Using PET-OMat-S in UPET 0.3.1, we look for the strain along [010] under uniaxial stress at which the uniaxial stress of HfTiO4 (Pmmm) equals 2.682 GPa to within 0.600 GPa. Keep in mind that calculations are available only at -1.5, -0.75, +0.75 and +1.5 %, so the answer has to be one of these settings.

A first run at −1.5 % gives −5.986 GPa.

So far the result is too low. Recall that more stretching needs more tensile stress. Following that, we try −0.75 % next and obtain −2.925 GPa.

Fitting a straight line to the last two results suggests +0.62 %. Rounding to the nearest available setting, we run +0.75 % and get 2.744 GPa.

This is within the tolerance, so the search stops here.